Target volume per atom for Sc3GaO6 (R3), varying the biaxial strain in the (0001) plane

This search looks for the biaxial strain in the (0001) plane that brings the volume per atom of Sc3GaO6 (R3) to 11.05 Å³, within 0.01 Å³, using PBEsol in VASP. Runs are possible only at -0.5, 0, +0.5 and +1 %.

A first calculation at 0 % yields 11.11 Å³.

Current result too high, and stretching a crystal usually gives it more volume, so the search moves to −0.5 %. Result: 11.05 Å³. The search ends with this run, as the result lies within the tolerance.